The task was to find a crystal with an ionisation energy of 6.314 eV, within 0.060 eV, among 15 films that contain cadmium. Calculations used PBEsol in the unnamed plane-wave code, one crystal after another.

Earlier work had computed the mean nearest-neighbour distance for all candidates. The values follow.

| candidate | crystal structure | film | mean nearest-neighbour distance (Å) |
|---|---|---|---|
| ZnCdSeS(11-20) | R3m | 12.0 Å | 2.3908 |
| Zn4CdTeSe4(010) | Imm2 | 8.2 Å | 2.4446 |
| CdSnO3(11-20) | R-3 | 8.2 Å | 2.0642 |
| ZnCd2HgO4(11-20) | P3m1 | 6.9 Å | 2.0218 |
| MgZn2CdS4(11-20) | P3m1 | 3.9 Å | 2.2821 |
| CdHg4Te4Se(11-20) | R3m | 4.6 Å | 2.6944 |
| In4CdSb4S(11-20) | R3m | 4.5 Å | 2.6770 |
| ZnCd3HgTe5(010) | Cm | 4.5 Å | 2.6724 |
| Mg2CdSeS2(100) | Cmc2_1 | 18.5 Å | 2.4519 |
| Cd3Hg2SeS4(100) | I-4m2 | 6.3 Å | 2.4930 |
| Be2CdHgS4(11-20) | P3m1 | 3.7 Å | 2.1697 |
| Mg2ZnCdSe4(100) | I-42m | 8.9 Å | 2.4402 |
| Mg2ZnCdO4(11-20) | P3m1 | 6.6 Å | 1.9407 |
| Mn3Cd2Te5(11-20) | R3m | 4.5 Å | 2.6619 |
| CdS(10-10) | wurtzite | 7.1 Å | 2.4471 |

Earlier results for films that contain cadmium showed a pattern. Those with a larger mean nearest-neighbour distance mostly had a lower ionisation energy. This guided the choice.

We started with In4CdSb4S(11-20). It gave 4.920 eV. That was too low. So a crystal with a smaller mean nearest-neighbour distance came next: CdSnO3(11-20), with 2.0642 Å. It gave 6.888 eV. A linear estimate placed the target at a mean nearest-neighbour distance of about 2.2429 Å. Among the remaining crystals, MgZn2CdS4(11-20) was closest at 2.2821 Å. It came out at 6.317 eV. That was within the tolerance, so this crystal was the one sought. No more crystals were tried.